Among 10 crystals that contain tin, a crystal with a mean nearest-neighbour distance of 2.8307 Å, within 0.0300 Å, is sought. Calculations with PBEsol in GPAW are carried out for one candidate after another. The candidates are listed below together with their known mean atomic mass.

| candidate | mean atomic mass (u) |
|---|---|
| Si3Ge4Sn (P-43m) | 62 |
| ZrSnTe4 (I-4) | 120 |
| NbSi2SnC2 (P3m1) | 49 |
| InAgSn2 (P-6m2) | 115 |
| Si5Ge4Sn3 (P31m) | 66 |
| Ga2Au4Sn4BiSb (P-42m) | 144 |
| HfGe4SnO8 (P2/m) | 51 |
| Si5SnPbC5 (P3m1) | 44 |
| InCuAgSn (Pm) | 101 |
| Mn2CuSn (Ama2) | 73 |

Earlier results for crystals that contain tin show that those with a higher mean atomic mass mostly have a larger mean nearest-neighbour distance. This was used to guide the choice of candidates.

The search begins with ZrSnTe4, which gives 2.7497 Å.

The last value lies below the target. Moving to a higher mean atomic mass, Ga2Au4Sn4BiSb (144 u) is calculated, and 2.8174 Å is obtained.

The target 2.8307 Å is thereby met, so this crystal was taken as the one looked for.